Using PBE in CP2K, we calculate the effective electron mass of 9 crystals that contain zinc one by one until a value of 0.15 mₑ, within 0.01 mₑ, is found. The geometries entering these calculations had been relaxed with PBEsol.

Earlier calculations provide the minimum direct gap of each candidate, listed as follows.

| candidate | minimum direct gap (eV) |
|---|---|
| HfZnO3 (R3c) | 3.66 |
| MgZn3O4 (Amm2) | 1.30 |
| ZnO (wurtzite) | 0.80 |
| Mg3ZnO4 (P3m1) | 2.12 |
| Zn4SiSnO8 (I-4) | 1.92 |
| Mg2Zn3S5 (R3m) | 2.34 |
| MgZnSi2O6 (R3) | 4.80 |
| Zn6CdHgS8 (P3m1) | 0.91 |
| Zn4SiGeO8 (I-4) | 2.49 |

Among crystals that contain zinc, a larger minimum direct gap mostly goes with a larger effective electron mass, according to earlier results. The search uses this trend. The first candidate is Zn4SiGeO8, with a calculated effective electron mass of 0.30 mₑ. Being above the target, the result calls for a smaller minimum direct gap. The next candidate, ZnO at 0.80 eV, gives 0.15 mₑ. It is the crystal that was looked for, and the search ends here.